The target is a mean nearest-neighbour distance of 2.192 Å for ZrVN2 (P4/mmm), with a tolerance of 0.001 Å. The setting varied is the strain along [110] under uniaxial stress. Each run uses CHGNet 0.3.0 in the chgnet package. Calculations are available only at 0, +0.75, +1.5 and +2.25 %.

The first run is at 0 %. It gives 2.203 Å. The first run used an extreme setting. Its value was too high. Only settings on one side remain. The next run uses +1.5 %. It gives 2.192 Å. This value is close enough to the target. The search is complete.